The band gap across crystals of space group Cm and the search for a target value

Using G0W0@HSE06 in VASP 6.6.1, we calculate the band gap of 11 crystals of space group Cm one by one until a value of 6.02 eV, within 0.20 eV, is found. The crystal structures had been relaxed with r2SCAN before these calculations.

The table below lists the known mean atomic mass of every candidate.

```
candidate    mean atomic mass (u)
Ga3SbAsP                    72.80
Al3SbAsP                    51.43
B6AsP5                      24.55
In3SbAsP                    95.35
MgAlGaO4                    26.43
AlGa3Te2S4                  61.96
B3SbAsP                     43.35
Sc2AlInN4                   35.97
NaGaHg2Se3S                 95.36
Mg2AlGa3O8                  29.48
GaAgHg2Se3S                105.97
```

Earlier results for crystals of space group Cm show that those with a higher mean atomic mass mostly have a smaller band gap. This tendency guides the choice among the candidates.

Starting with MgAlGaO4, we obtain a band gap of 6.42 eV.

The result lies above the target. Moving to a higher mean atomic mass, we calculate Mg2AlGa3O8 (mean atomic mass 29.48 u) and find 5.88 eV.

With this result, the crystal sought has been found, after two runs in total.